At which pressure does the lattice parameter c of La2ScAl3O9 (Cmmm) reach 3.7231 Å, within 0.0020 Å? Calculations with MACE-MPA-0+D3(BJ) in MACE 0.3.16 answer this. Runs are possible at 0, 2, 4 and 8 GPa and at no other setting.

At 8 GPa, the first calculation gives 3.6874 Å. The value so far is too low. Since pressure usually shortens the lattice parameters, the next setting to try is 2 GPa, which gives 3.7237 Å. This is within the tolerance of the target, so the search ends here.